How to find the biaxial strain in the (001) plane that gives Al2GaAs2P (Cm) a wanted density

Our question is simple to state: what biaxial strain in the (001) plane brings the density of Al2GaAs2P (Cm) to 3.816 g/cm³, to within 0.005 g/cm³? Calculations with GFN1-xTB in tblite will tell us. Runs are available at -2.25, -1.5, -0.75 and 0 % and at no other settings.

We start at -0.75 % and get 3.848 g/cm³. It helps to recall that stretching a crystal usually lowers its density. With the value too high, this points us toward 0 %, which gives 3.817 g/cm³. This result is close enough to the target, so the search stops after two runs.